**Choosing the thickness of a film with (110) faces at which BeSe (zinc blende) attains a required ionisation energy**

This section looks for the thickness of a film with (110) faces at which the ionisation energy of BeSe (zinc blende) comes to 5.944 eV (to within 0.007 eV). The calculations use PBEsol in VASP. The choice of settings is limited to 5.4, 7.3, 9.1 and 10.9 Å, and no further values can be calculated.

We begin at 5.4 Å, which gives 6.082 eV. With the first setting already at the limit of the range and its result too high, every remaining candidate lies on one side. Next in line is 7.3 Å, with a result of 6.021 eV.

We are closer but not yet there. A run further on, at 10.9 Å, yields 5.945 eV. Since this is close enough to 5.944 eV, the search ends at this point.